# The density across crystals that contain strontium and a match to the target

The question was which of these 12 crystals that contain strontium reaches a density of 4.132 g/cm³, give or take 0.300 g/cm³. I worked through them one by one with PBE in VASP. The table below gives the mean atomic mass of each candidate, known before the search.

| candidate | structure | mean atomic mass (u) |
|---|---|---|
| Sr2Ca | P4mm | 72 |
| Rb3SrCl | R-3m | 76 |
| SrTaO2 | P4/nmm | 75 |
| SrO | P6_3/mmc | 52 |
| SrYN | P4_2/mmc | 64 |
| SrOs | P4/mmm | 139 |
| Sr3CuH2 | P-6m2 | 55 |
| SrAl5 | P6/mmm | 37 |
| Sr3HfW | Pm-3m | 125 |
| BaSr2S3 | P6/mmm | 68 |
| SrRu3 | Cu3Au type | 98 |
| SrIn4O3 | Im-3m | 74 |

Earlier results for crystals that contain strontium show that those with a higher mean atomic mass mostly have a higher density, so I used that to guide my choice. I began with SrAl5 and found a density of 2.927 g/cm³. That was too low. I tried SrO next, with a mean atomic mass of 52 u, which is higher, and found 4.138 g/cm³. So this is the crystal I was looking for, and I stopped after two runs.